The question is at what biaxial strain in the (001) plane the band gap of PtP2 (Pa-3) equals 1.034 eV, give or take 0.020 eV. Each run is a PBEsol calculation in CP2K. Keep in mind that runs are restricted to -1.5, 0, +1.5 and +3 %.

Run one is at 0 % and yields 1.225 eV.

That is too high. One run alone does not tell which way to go, so the next is at +1.5 %. It gives 1.048 eV.

Good enough. The search is finished.